## A crystal with a chosen transverse speed of sound among crystals that contain germanium

The goal here is to find, among 11 crystals that contain germanium, one with a transverse speed of sound of 2.74 km/s, within 0.10 km/s. Candidates were calculated one after another with PET-OMAD-S in UPET. Below, each candidate is listed with its mean nearest-neighbour distance as found in earlier calculations.

```
candidate            structure  mean nearest-neighbour distance (Å)
Ge3PbSe4                 Pm-3m                               2.8670
Sc2GeS4                   Cccm                               2.5473
Si5GeC2                  P-42m                               2.0576
GeSnO3        cubic perovskite                               2.1705
Si11Ge                    Pmm2                               2.3542
Si2Ge2C                     Cm                               2.1273
GePbSe2                 P4/mmm                               2.9370
Zr2WMoSi4Ge4            Pmc2_1                               2.7185
PdPtGe                      Pm                               2.5025
SiGe4SnN8                   Pm                               1.8241
Mo6SiGe                   Pm-3                               2.5012
```

Among crystals that contain germanium, a larger mean nearest-neighbour distance has mostly gone with a lower transverse speed of sound in earlier results, and the search uses this.

The first candidate is Sc2GeS4, whose transverse speed of sound comes out at 3.49 km/s. Too high, so we looked for a larger mean nearest-neighbour distance. The choice is Ge3PbSe4, whose mean nearest-neighbour distance is 2.8670 Å, and the result is 2.09 km/s. A straight line through the last two results puts the target at a mean nearest-neighbour distance of about 2.7186 Å. Of the crystals left, Zr2WMoSi4Ge4 comes nearest (2.7185 Å), and it gives 3.41 km/s. Result: none. Judging by the results so far and the search rule, the mean nearest-neighbour distance of the wanted crystal should be between 2.7185 Å and 2.8670 Å. No candidate left to try has a mean nearest-neighbour distance in that range. The best result, 2.09 km/s, belongs to Ge3PbSe4.